## Searching crystals that contain mercury for a wanted value of density

Out of 11 crystals that contain mercury, the aim was to find one with a density of 7.36 g/cm³, allowing 0.08 g/cm³. Candidates were calculated one after another with PET-OMat-S in UPET.

The mean atomic mass of each candidate was already known and was listed in the table below.

| candidate | mean atomic mass (u) |
|---|---|
| BeCdHgSe3 (P3m1) | 93.15 |
| Cu2HgSnSe4 (I-42m) | 95.28 |
| HgPb3Te4 (Pm-3m) | 166.57 |
| Zn4HgS5 (R3m) | 62.24 |
| HgPbS2 (P-4m2) | 117.98 |
| Zn2HgTe3 (I-4m2) | 119.02 |
| ZnHgSe2 (P-4m2) | 105.98 |
| ZnHg2TeSe2 (P-3m1) | 125.35 |
| CdHg3Se4 (P-43m) | 128.76 |
| CaHgSn2 (P4/mmm) | 119.52 |
| Hg5Se4S (R3m) | 135.09 |

The choice was guided by earlier results for crystals that contain mercury: among them, a higher mean atomic mass mostly came with a higher density.

The first candidate was Zn2HgTe3, whose density came out as 6.21 g/cm³. Since the value was below the target, the search moved to a higher mean atomic mass with Hg5Se4S, at 135.09 u, which gave 7.47 g/cm³. From the last two results, a linear estimate gave a mean atomic mass of about 133.69 u. Of those not yet calculated, CdHg3Se4 was nearest at 128.76 u. It gave 6.99 g/cm³. After three runs, the search was stopped. The results gathered and the guiding rule placed the mean atomic mass of the wanted crystal between 128.76 u and 135.09 u, but no remaining candidate had a value there. Of the crystals computed, Hg5Se4S came closest, with 7.47 g/cm³.